### Pressure and the density of ScInGe2Te5 (P3m1)

rev-vdW-DF2 calculations in VASP 6.6.1 locate the pressure that gives ScInGe2Te5 (P3m1) a density of 6.15 g/cm³, within 0.03 g/cm³. The setup permits calculations at 0, 1, 2 and 4 GPa and at no other settings.

A first calculation at 0 GPa returns 5.97 g/cm³.

The current result is too low, and pressure raises the density. The search therefore tries 1 GPa next and obtains 6.13 g/cm³. The result lies within the tolerance, which ends the search after two runs.